Search over pressure for CoCuAgSn (F-43m). Target density: 9.51 g/cm³ ± 0.04 g/cm³. Method SevenNet-0, program SevenNet 0.13.0. The grid of settings is fixed at 0, 2.5, 5, 7.5 and 10 GPa, so every run has to use one of these.

The first calculation, at 0 GPa, returns 9.33 g/cm³.

Current result: too low. Because pressure raises the density, 5 GPa is the setting to try next. The run gives 9.71 g/cm³.

Drawing a line through the last two results gives about 2.4 GPa. At 2.5 GPa the result is 9.53 g/cm³.

The target is met within tolerance after three runs. No further runs.

For reference, the full sequence of runs is collected in the following table.

```json
[
  {"pressure (GPa)": 0, "density (g/cm³)": 9.33},
  {"pressure (GPa)": 5, "density (g/cm³)": 9.71},
  {"pressure (GPa)": 2.5, "density (g/cm³)": 9.53}
]
```